**Screening crystals that contain sulfur for a target mean nearest-neighbour distance**

We search 12 crystals that contain sulfur for a crystal with a mean nearest-neighbour distance of 3.06 Å, accepting deviations up to 0.02 Å. Each candidate is calculated separately with SCAN in VASP 6.6.1.

The table below gives the known mean atomic mass of all candidates.

```
candidate   structure  mean atomic mass (u)
ZnHgSeS          Pmm2                 94.25
LiY3TeSeS3        P-6                 64.05
Ge2SeS           Pmm2                 64.07
Pb2TeS           R-3m                143.51
LuScAl2S6      P2_1/c                 46.62
Hg4Se3S          P3m1                133.92
MgS          wurtzite                 28.18
GeS         rock salt                 52.34
Mg4Te2SeS       P-42m                 57.93
Ge2SeSO6           Pm                 35.23
SnSO            P2_13                 55.59
NbS         NiAs type                 62.48
```

Earlier results for crystals that contain sulfur show that those with a higher mean atomic mass mostly also have a larger mean nearest-neighbour distance, and this guides the choice of the next candidate.

As the first candidate we take MgS. Its mean nearest-neighbour distance comes out at 2.44 Å.

The result is below the target, so we continue with ZnHgSeS, a candidate with a higher mean atomic mass (94.25 u), and obtain 2.43 Å.

For ZnHgSeS the result departs from the target instead of approaching it, so the mean atomic mass cannot be all that matters. The search goes on from here. To raise the value toward the target, a crystal with a higher mean atomic mass is chosen next: Pb2TeS, at 143.51 u, which gives 3.06 Å.

This crystal thus meets the target within the tolerance, which concludes the search after three runs.